**A search among crystals that contain potassium for a prescribed formation energy**

Which of 14 crystals that contain potassium has a formation energy of -1.22 eV/atom (tolerance 0.10 eV/atom)? Candidates are evaluated sequentially with SCAN in VASP.

Earlier calculations give the volume per atom of each candidate:

| candidate | volume per atom (Å³) |
|---|---|
| KLaHf2O6 (Amm2) | 13.613 |
| KAgCl2 (P-3m1) | 25.156 |
| KNa3Te2 (P-4m2) | 34.994 |
| K3NaTe2O6 (P-3) | 18.089 |
| KNbO3 (P4mm) | 13.186 |
| K3Sr (Cu3Au type) | 69.653 |
| KLuZr2O6 (Pmm2) | 14.552 |
| K3SbTe4 (I-43m) | 38.657 |
| KYSn2O6 (Fm-3m) | 12.998 |
| KNa3O2 (Pn-3m) | 16.293 |
| KGaSiO4 (P6_3) | 14.708 |
| KNbO3 (Amm2) | 13.196 |
| KGaHg2 (F-43m) | 25.788 |
| K2PtI3Br (Amm2) | 39.413 |

For crystals that contain potassium, a higher formation energy is mostly found together with a larger volume per atom, according to earlier results. Candidates are chosen accordingly.

Initial candidate: K3Sr, with 0.11 eV/atom. This is above the target, so the next candidate has a smaller volume per atom: K2PtI3Br, with a volume per atom of 39.413 Å³. It gives -1.22 eV/atom. As this result lies within tolerance of the target value, this crystal is the one sought.